Goal: find the pressure at which Sr2TiNbO6 (P4/mmm) has a lattice parameter a of 4.005 Å (±0.002 Å). All runs used MACE-MPA-0 in MACE. Runs are only available at 0, 2, 4 and 6 GPa.

The first run, at 0 GPa, gives 4.021 Å. So far the result is too high. Because pressure usually shortens the lattice parameters, the setting moves to 2 GPa, which gives 4.006 Å. That meets the target of 4.005 Å within the tolerance, so no further runs are needed.